Tuning the mean nearest-neighbour distance of Os (hcp) by shear strain between [0001] and [1-100]

The task is to find the shear strain between [0001] and [1-100] for which the mean nearest-neighbour distance of Os (hcp) equals 2.641 Å, allowing 0.001 Å. Runs are done with PBEsol in Quantum ESPRESSO 7.5. Possible settings for the runs: 0, +0.75, +1.5 and +2.25 % only.

Began at 0 % and got 2.668 Å. An end setting was used first and its value is too high. Only one side is left to search, and +1.5 % comes next, with 2.650 Å. A straight line through the last two runs reaches the target at about +2.25 %. Nearest available setting is +2.25 %, which gives 2.641 Å. Inside the tolerance, so search finished. Total: three runs.

The runs, tabulated in the order they were performed:

| strain (%) | mean nearest-neighbour distance (Å) |
|---|---|
| 0 | 2.668 |
| 1.5 | 2.650 |
| 2.25 | 2.641 |